## Adjusting the pressure to bring ScAlGa2N4 (Pm) to a target band gap

ScAlGa2N4 (Pm): which pressure gives a band gap of 2.80 eV, to within 0.01 eV? Calculations with PBEsol in CP2K 2026.2 should answer this. All crystal structures had first been relaxed with r2SCAN. The available settings are 0, 2, 4 and 6 GPa. No runs are possible between or beyond them.

At 0 GPa the result is 2.66 eV.

A value below the target at the end of the range leaves only one direction open. The run with 2 GPa comes next and gives 2.73 eV.

A straight line through the last two runs reaches the target at about 4.0 GPa. Nearest available setting is 4 GPa, which gives 2.80 eV.

Inside the tolerance, so search finished. Total: three runs.